### Which biaxial strain in the (10-10) plane gives SiC (wurtzite) the mean nearest-neighbour distance we want?

At which biaxial strain in the (10-10) plane does the mean nearest-neighbour distance of SiC (wurtzite) reach 1.875 Å, to within 0.001 Å? Calculations with PBEsol in VASP 6.6.1 can answer that. The calculations can only be run at a fixed set of settings: -0.8, 0, +0.8 and +1.6 %.

The first run, at 0 %, gives 1.884 Å.

The result so far is too high, and physics points the way: stretching a crystal usually moves its atoms apart. Moving accordingly to −0.8 % gives 1.875 Å.

That is within the tolerance, so the search ends after two runs.